### Selecting among crystals that contain iridium by bulk modulus

Here the aim is to find, among 14 crystals that contain iridium, one with a bulk modulus of 197.8 GPa, within 6.0 GPa. The calculations use SevenNet-l3i5 in SevenNet 0.13.0 and cover one candidate at a time. The table below lists the mean nearest-neighbour distance of each candidate. These values come from earlier calculations.

```
candidate           mean nearest-neighbour distance (Å)
InIrO4 (I4_1md)                                   1.982
NiIr (P4/mmm)                                     2.602
CoNiCuIr (P3m1)                                   2.475
TiIr7 (Fm-3m)                                     2.732
CoIrSi2 (P2_1)                                    2.406
Co5Ir (Amm2)                                      2.474
Co3IrSi3Ge (R3)                                   2.339
CuIr (CsCl type)                                  2.577
Ir2SiGe (Pmn2_1)                                  2.474
Al5CuIr (Cm)                                      2.585
CoNiIrW (Pmmm)                                    2.571
NiIr3 (Cu3Au type)                                2.681
Al2CoIr (P4/mmm)                                  2.504
NiPd2IrSi4 (Pm)                                   2.391
```

For crystals that contain iridium, a larger mean nearest-neighbour distance mostly goes with a higher bulk modulus. The search uses this as a guide. The search begins with NiPd2IrSi4, which gives 165.4 GPa. The result is too low. The next candidate is CoNiCuIr, with a larger mean nearest-neighbour distance of 2.475 Å. It gives 200.2 GPa. The value is close enough to 197.8 GPa. This crystal is therefore the answer.